The minimum direct gap of crystals that contain calcium and the choice of a candidate

Here the task is to find, among 9 crystals that contain calcium, a crystal with a minimum direct gap of 10.562 eV, within 0.100 eV. The minimum direct gap is calculated in GPAW with PBE0@PBE, candidate by candidate. All structures used here had first been relaxed with PBE.

The following table gives the known mean atomic mass of every candidate.

```
candidate,structure,mean atomic mass (u)
CaHBr,P6_3/mmc,40.3
CaHCl,P6_3/mmc,25.5
CaBPF10,P-62m,20.9
CaCd2As2,P-3m1,82.9
Ba3CaNb2O9,P6_3/mmc,52.1
CaZn3O4,Pm,37.5
K2Ca2AsP,P4mm,44.0
Ca2SbPO6,Fm-3m,32.9
CaSb2O6,P-31m,42.2
```

For crystals that contain calcium, previous results indicate that the minimum direct gap is mostly smaller where the mean atomic mass is higher. The search uses this to select candidates. For CaHBr, the first candidate, the calculated minimum direct gap is 5.470 eV. Since the value is too low, CaBPF10 is chosen next for its lower mean atomic mass of 20.9 u. It yields 10.570 eV. The result agrees with 10.562 eV within the tolerance, which identifies this crystal as the one sought.